# Selecting from films that contain tellurium by electron affinity

Which of 14 films that contain tellurium reaches an electron affinity of 4.316 eV, within 0.060 eV? We answer this with r2SCAN in GPAW 26.7.0, calculating one candidate at a time. Before these calculations, we relax all crystal structures with PBEsol.

The following table lists the band gap for each candidate, taken from earlier calculations.

```
candidate	crystal structure	film	band gap (eV)
Cd2Pb3Te5(100)	C2/m	6.4 Å	0.3
Ge3Pb2Te5(11-20)	–	10 Å, Pb at the surface	0.3
CdPbTe2(11-20)	R-3m	4.4 Å	1.3
Zn2Cd2TeSe3(010)	Cm	4.2 Å	2.8
PtTeSe(11-20)	P3m1	3.9 Å	0.5
PbTe(110)	rock salt	9.1 Å	1.1
ZnCd2Te2Se(11-20)	P3m1	8.8 Å	1.9
Cd5HgTe3Se3(010)	Cm	13.4 Å	1.2
Os3Te2Se4(001)	–	9 Å, Te at the surface	0.3
Hf3Sn3Te2S10(110)	–	8 Å, Te at the surface	0.5
Cd2TeSe(110)	–	9 Å, Se at the surface	1.6
Cd3TeSe2(10-10)	–	11 Å, Te at the surface	1.1
Ru2Te3S(010)	–	13 Å, S at the surface	0.2
ZnTe(110)	zinc blende	17.2 Å	2.2
```

The search draws on a trend from earlier results: films that contain tellurium with a larger band gap mostly have a smaller electron affinity.

1. For Zn2Cd2TeSe3(010), the first candidate, the calculation yields 3.229 eV.
2. The result falls short of the target. We pick CdPbTe2(11-20), with a smaller band gap of 1.3 eV, and obtain 3.753 eV.
3. Too low, so we choose Hf3Sn3Te2S10(110), whose band gap is smaller at 0.5 eV. Its result is 5.267 eV.
4. That is too high, so the next candidate has a larger band gap: Cd5HgTe3Se3(010), at 1.2 eV. It gives 4.330 eV.

That matches the target of 4.316 eV within the tolerance, and the search ends after four runs.